Which of 8 molybdenum vacancies in crystals that contain selenium has a defect formation energy of 3.751 eV, within 0.080 eV? To answer this, candidates are calculated one after another with SevenNet-0+D3(BJ) in SevenNet. The outward shift of the neighbours of each candidate is known from earlier calculations and is listed in the table below.

| candidate | crystal structure | defect | mean outward shift of neighbours (Å) |
|---|---|---|---|
| WMoSeS3 | P3m1 | Mo vacancy, cell of 23 atoms | -0.032 |
| WMoSe2S2 | P3m1 | Mo vacancy, cell of 23 atoms | -0.101 |
| Mo4SeS7 | P3m1 | Mo vacancy (site 1 of 4), cell of 47 atoms | -0.041 |
| WMoSe4 | P-6m2 | Mo vacancy, cell of 23 atoms | -0.117 |
| Mo4Se3S5 | P3m1 | Mo vacancy (site 2 of 4), cell of 35 atoms | -0.120 |
| MoSeS | P-6m2 | Mo vacancy (next to 6 S), cell of 23 atoms | -0.020 |
| MoSe2 | P6_3/mmc | Mo vacancy, cell of 23 atoms | -0.112 |
| WMo2Se3S3 | Cm | Mo vacancy (next to 2 S and 4 Se), cell of 26 atoms | -0.096 |

The next candidate was chosen using a trend from earlier results for molybdenum vacancies in crystals that contain selenium: a larger outward shift of the neighbours mostly goes with a higher defect formation energy.

We start with the Mo vacancy in Mo4Se3S5, which gives a defect formation energy of 3.614 eV.

Too low, so a crystal with a larger outward shift of the neighbours is tried: the Mo vacancy in MoSe2, at -0.112 Å, which gives 3.707 eV.

The result matches the target of 3.751 eV within the tolerance, so this crystal is the one sought.